**Tuning the bulk modulus of CdTe (zinc blende) by share of Te replaced by Se**

At which share of Te replaced by Se does the bulk modulus of CdTe (zinc blende) reach 39.62 GPa, within 0.60 GPa? This was determined by PET-MAD-S 1.6 calculations in UPET. Results can be obtained at 0, 25, 50, 75 and 100 %, but not at intermediate or further settings.

The value obtained at 75 %, the starting point, is 44.37 GPa. The value is too high. To establish which way to move, a further run is made at 25 %, with the result 39.64 GPa. This result is close enough to the target, within the stated tolerance, and the search ends at this point.